## Finding the thickness of a film with (11-20) faces that gives TiSiC2 (P3m1) a set electron affinity

HSEsol calculations in VASP are used to find the thickness of a film with (11-20) faces at which TiSiC2 (P3m1) has an electron affinity of 3.080 eV, to within 0.030 eV. Before the calculations, each structure was relaxed using PBEsol. Calculations can be done at 4.9, 6.5, 8.1 and 9.7 Å only.

The first run, at 4.9 Å, gives 3.484 eV.

With the first run at one end of the range and its value too high, there is only one direction left to search. 6.5 Å comes next and yields 3.069 eV.

That is near enough to 3.080 eV, so the search ends after two runs.